We wish to determine the biaxial strain in the (110) plane that brings the strain normal to the plane of C (Ia-3) to 0.235 %, to within 0.020 %. The calculations are made in GPAW 26.7.0 with r2SCAN. In the present case, a calculation can be run at -2.4, -1.2, +1.2 and +2.4 % only.

A first calculation is made at +1.2 %. The result is -0.092 %. Our result is too low, and we use what is known to decide the next step. As a crystal that is stretched in a plane usually gets thinner across it, the appropriate setting is -1.2 %. With it we obtain 0.109 %.

A linear estimate from the last two runs places the target near -2.7 %. The closest setting we can use is -2.4 %, and there the result is 0.247 %. With this result the target is met within the tolerance. In total the search required three runs.

The table below lists all the runs described above, in the order in which they were carried out.

| strain (%) | normal strain (%) |
|---|---|
| 1.2 | -0.092 |
| -1.2 | 0.109 |
| -2.4 | 0.247 |